For Cd3Pb3B2C2 (P-6m2), we seek the pressure that yields a lattice parameter a of 3.7783 Å to within 0.0100 Å, by means of PET-OMAD-S calculations in UPET. Runs are available exclusively at 0, 4, 8, 12 and 16 GPa, and no intermediate settings were examined.

At 0 GPa, the first run returns 3.9388 Å. The present value is too high. Because pressure usually shortens the lattice parameters, the appropriate next setting is 4 GPa, and this yields 3.8752 Å.

Although the last step approached the target, it fell short, so a run further on, at 12 GPa, is made. This yields 3.7803 Å. Agreement with 3.7783 Å is thus achieved within the tolerance, concluding the search after three runs.